Adjusting the biaxial strain in the (010) plane to obtain a chosen strain normal to the plane for Ag2PdO2 (Immm)

The aim of this part is to find the biaxial strain in the (010) plane at which the strain normal to the plane of Ag2PdO2 (Immm) reaches 0.69 %, to within 0.20 %, using PBEsol calculations in VASP 6.6.1. Only the settings -2, -1, +1 and +2 % were available for the runs.

At -2 %, the first calculation gives 1.59 %. It is known that a crystal that is stretched in a plane usually gets thinner across it. As the current value was too high, this pointed towards -1 %, and that run returned 0.76 %. This is close enough to the target of 0.69 %, so the search ended after two runs.